Calculations with PBEsol in VASP 6.6.1 are made one candidate at a time, to find which of 11 crystals that contain tin has a volume per atom of 22.89 Å³, within 0.70 Å³.

Known values of mean atomic mass for all candidates are collected below.

```
candidate            mean atomic mass (u)
CdAg2SnTe2Se2 (C2)                 107.50
ScCdSn (P-62m)                      92.03
ScCuSn2O6 (Pmm2)                    44.19
Ag2AuSn3 (P6_3/mmc)                128.14
Ge3SnS4 (Cmmm)                      58.10
TiSnN2 (Ima2)                       48.65
SiSn3C4 (P3m1)                      54.03
Sn2SbI (P3m1)                      121.52
ScAuSn2O6 (Pmm2)                    57.53
Si6SnC5 (P31m)                      28.94
Sr2HfSnN4 (C2/m)                    66.06
```

For crystals that contain tin, earlier calculations suggest that the volume per atom is mostly larger when the mean atomic mass is higher. The choice of candidates follows that trend. A calculation for Ge3SnS4 opens the search and yields 20.13 Å³. To bring the value up, a crystal with a higher mean atomic mass is chosen: Sr2HfSnN4, at 66.06 u. It gives 14.24 Å³. The result for Sr2HfSnN4 moved away from the target, against the rule of thumb, so mean atomic mass is not all that counts. The search goes on. To bring the value up, a crystal with a higher mean atomic mass is chosen: CdAg2SnTe2Se2, at 107.50 u. It gives 29.95 Å³. Going by a straight line through the last two results, the target should sit at a mean atomic mass of about 88.88 u. Next comes ScCdSn (92.03 u), giving 22.44 Å³. This crystal fits, and the search ends here.